We search 12 single layers for an electron affinity of 5.13 eV, within 0.20 eV. One candidate is calculated at a time, with PBEsol+D3(BJ) in SIESTA. Earlier calculations give the band gap of every candidate. The values are listed below.

```
candidate     band gap (eV)
MgCdH4O4              2.894
Mg3SiPb2Cl18          1.420
CaH2O2                4.234
InTe                  1.796
Cd3SiPb2Cl18          1.266
SiGeSn2Se2S6          0.499
Bi3SbTe6              1.031
MgBr2                 5.239
BSb                   0.403
ZnH2O2                2.780
SiGeSn2Se4S4          0.396
SiGeSn2Se6S2          0.356
```

The choice follows a trend seen in earlier results for single layers. When the band gap is larger, the electron affinity is mostly smaller.

First we calculate CaH2O2. The electron affinity is 0.63 eV. This falls short. The next candidate, SiGeSn2Se2S6, has a smaller band gap of 0.499 eV. Its result is 5.57 eV. A straight line through the last two results puts the target at a band gap of about 0.832 eV. Among those left, Bi3SbTe6 comes nearest (1.031 eV). It gives 4.14 eV. After three runs, the search stopped without a hit. The expected range for the band gap is 0.499 eV to 1.031 eV. This follows from the results and the rule used to pick candidates. No untried candidate is inside this range. The best result was 5.57 eV, for SiGeSn2Se2S6.